This section asks which strain along [111] under uniaxial stress gives Co3InN (Pm-3m) a uniaxial stress of -4.9 GPa, within 0.5 GPa, and answers it with PBE calculations in VASP. Calculations can be done at -2, -1, +1 and +2 % and at no other setting.

Starting at +2 %, the result is 4.6 GPa. It is known that more stretching needs more tensile stress. With the current value too high, the search continues at -1 %, which yields -2.4 GPa. The last two runs, joined by a straight line, point to about -2.1 %. At -2 %, the nearest setting available, the result is -4.9 GPa. This agrees with -4.9 GPa to within the tolerance, and the search is complete.